# Tuning the in-plane stress of SiO2 (P6_222) by biaxial strain in the (10-10) plane

Calculations with MACE-MPA-0 in MACE 0.3.16 were used to determine the biaxial strain in the (10-10) plane for which SiO2 (P6_222) reaches an in-plane stress of −6.10 GPa, within 0.60 GPa. Calculations are available only at -3, -1.5, +1.5 and +3 %, so the answer is limited to these settings.

A first calculation at +3 % yields 6.34 GPa.

So far the result is too high. Because more stretching needs more tensile stress, the search continued with −1.5 % and obtained −3.24 GPa.

A linear estimate from the last two runs points to about −2.8 %. We used −3 %, as near to this as possible, and found −6.50 GPa.

With this the target of −6.10 GPa is met within the tolerance, and the search is complete.